This search identifies, among 9 crystals of three elements, a crystal whose elastic constant C12 equals 28.8 GPa within 6.0 GPa, calculating one candidate at a time (rev-vdW-DF2, VASP).

Previously calculated mean nearest-neighbour distances of the candidates are given below.

| candidate | structure | mean nearest-neighbour distance (Å) |
|---|---|---|
| ZnPbO2 | P4mm | 2.12 |
| Ge3SnO6 | R3 | 1.96 |
| SiSnC2 | P-6m2 | 1.95 |
| GaInSe2 | R3m | 2.58 |
| Ge3Te2Se | P3m1 | 2.80 |
| Ta3AlC | Pm-3m | 2.31 |
| BaIBr | P3m1 | 3.31 |
| CrMoS4 | P-6m2 | 2.35 |
| MgZnCl4 | P-4m2 | 2.32 |

Guided by earlier results, in which crystals of three elements with a larger mean nearest-neighbour distance mostly show a lower elastic constant C12, the search proceeds accordingly.

ZnPbO2 is tried first, with an elastic constant C12 of 114.4 GPa. To lower the result, the next candidate has a larger mean nearest-neighbour distance: Ge3Te2Se at 2.80 Å, yielding 20.5 GPa. A straight line through the last two results puts the target at a mean nearest-neighbour distance of about 2.74 Å. Of the remaining candidates, GaInSe2 (2.58 Å) comes nearest and gives 20.6 GPa. To raise the result, the next candidate has a smaller mean nearest-neighbour distance: CrMoS4 at 2.35 Å, yielding 53.2 GPa. No untried candidate has a mean nearest-neighbour distance between 2.35 Å and 2.58 Å, the interval implied by the results so far and by the rule guiding the search. The search therefore ends without a match. The closest result is 20.6 GPa, for GaInSe2.